Goal: a band gap of 4.48 eV for MgZnSi2O6 (R3), within 0.01 eV, set by biaxial strain in the (10-10) plane. All runs are PBEsol calculations in GPAW. The available settings are limited to 0, +0.5, +1 and +1.5 %. No other values can be run.

Starting at +1.5 % gives 4.33 eV. The opening run at the end of the available range fell short of the target. With one side excluded, +0.5 % is tried next. It gives 4.48 eV. That meets the target within the tolerance. The search stops here after two runs.